## Which of the crystals that contain silicon has the wanted bulk modulus

Among 16 crystals that contain silicon, one with a bulk modulus of 143.49 GPa is wanted. Results within 5.00 GPa count as a match. The bulk modulus comes from PET-OMat-S calculations in UPET 0.3.1, done for one candidate after another.

Earlier calculations give the volume per atom for every candidate. We collect them in the following table.

```
candidate,volume per atom (Å³)
Co2Pd2Si3Ge (Pm),13.68
Nb3Si (Pm-3n),16.85
Pd2SiGe (Pmc2_1),15.87
Mg3CdSi2Ge2N8 (P1),11.81
TaSi7C8 (P3m1),10.96
V2NiRuSi2 (R3m),14.61
Si6PbC (P1),19.11
Zr2TiPtSi4 (Pm),16.29
HfTiV2Si4 (Pm),14.62
Ti2NiPtSi2 (Pmn2_1),14.14
Si7Ge3Sn4 (Imm2),25.15
Zr2HfTiSi4Ge4 (C2),16.90
ZnSiSbAs (C2),25.15
TiNiSi (half-Heusler),14.45
HfSi5Ge2C4 (Pmm2),14.46
TiTaSi2 (Pmm2),15.42
```

Among crystals that contain silicon, a larger volume per atom mostly goes with a lower bulk modulus. This is known from earlier results. It helps us choose the next candidate. First, ZnSiSbAs is calculated. The result is 55.41 GPa. Since the value is too low, the search moves to a smaller volume per atom. The next candidate is Zr2TiPtSi4, with 16.29 Å³. It gives 141.06 GPa. This crystal meets the target. No further candidates need to be checked.